We searched 11 crystals that contain aluminium for a crystal whose minimum direct gap equals 4.1 eV to within 0.2 eV, calculating one candidate at a time with PBE in the unnamed code. For each candidate, the volume per atom was already available from earlier calculations and is listed here.

\begin{tabular}{lr}
\hline
candidate & volume per atom (Å³) \\
\hline
Al2O3 (corundum) & 8.8 \\
AlP (zinc blende) & 20.9 \\
MgAl2O4 (spinel) & 9.7 \\
AlP (P6\_422) & 18.6 \\
AlN (rock salt) & 8.4 \\
AlAs (zinc blende) & 23.5 \\
LaAlO3 (cubic perovskite) & 11.1 \\
AlSb (zinc blende) & 30.2 \\
AlN (zinc blende) & 10.7 \\
CaAlSiH (P3m1) & 17.5 \\
Al2O3 (Cc) & 13.0 \\
\hline
\end{tabular}

The choice was guided by earlier results for crystals that contain aluminium, in which a larger volume per atom mostly went with a smaller minimum direct gap.

The first candidate was CaAlSiH, for which the minimum direct gap came out as 1.2 eV.

The result was too low, so a crystal with a smaller volume per atom was chosen next: AlN (rock salt), with a volume per atom of 8.4 Å³. It gave 5.4 eV.

According to a linear estimate, the target corresponded to a volume per atom of about 11.2 Å³. The next candidate was LaAlO3 (11.1 Å³), which gave 3.6 eV.

A linear estimate from the two most recent results put the target near a volume per atom of 10.4 Å³. The closest remaining candidate was AlN (zinc blende), with 10.7 Å³, which yielded 4.0 eV.

This crystal was therefore the one sought, and the search ended.